Using PET-OMat-S in UPET 0.3.1, we searched for the biaxial strain in the (0001) plane that brings the volume per atom of ZrTaCN (R3m) to 12.18 Å³, with a tolerance of 0.03 Å³. Our runs are restricted to 0, +1.5, +3 and +4.5 %, which means any answer must come from among these points.

The first run, at 0 %, gave 11.75 Å³. Since stretching a crystal usually gives it more volume, and the value found so far was too low, the search shifted to +3 %, where the result was 12.16 Å³. Since this is within the tolerance, the search was complete.